Identifying, among films with (100) faces, a crystal with a specified electron affinity

Among 8 films with (100) faces, a crystal is sought with an electron affinity of 3.54 eV, within a tolerance of 0.10 eV. The electron affinity of each candidate is calculated in turn with rev-vdW-DF2, using VASP 6.6.1. Prior to these calculations, all structures were relaxed with PBE. The table below lists the band gap of each candidate, taken from earlier calculations.

```
candidate     crystal structure    film  band gap (eV)
SnSiO4(100)              Pmn2_1   9.0 Å            0.3
HfO2(100)                Pca2_1   5.3 Å            4.0
In2SbAs(100)             Pmn2_1   6.8 Å            0.4
TiO2(100)                  C2/m   5.9 Å            3.2
BaBrCl(100)              P4/nmm   4.9 Å            5.0
NbCuO3(100)                C2/m  10.2 Å            1.4
ZrHfO4(100)                Pmmn   7.2 Å            3.5
TiSnO4(100)                Cmmm  10.0 Å            0.9
```

For films with (100) faces, earlier results suggest that a larger band gap usually accompanies a smaller electron affinity, and the candidates are chosen with this in mind.

1. NbCuO3(100) is calculated first and gives 4.39 eV.
2. To lower the result, the search moves to a larger band gap, selecting TiO2(100) (3.2 eV). The value obtained is 4.86 eV.
3. Contrary to the rule of thumb, the calculation for TiO2(100) moves the result away from the target, so factors other than the band gap must play a part. The search continues. Being too high, this value points to a crystal with a larger band gap. BaBrCl(100), with 5.0 eV, is calculated next and gives 2.55 eV.
4. Drawing a straight line through the two most recent results, the target corresponds to a band gap of approximately 4.2 eV. The closest remaining candidate is HfO2(100), at 4.0 eV, which gives 3.49 eV.

This crystal is therefore the one sought, and the search ends.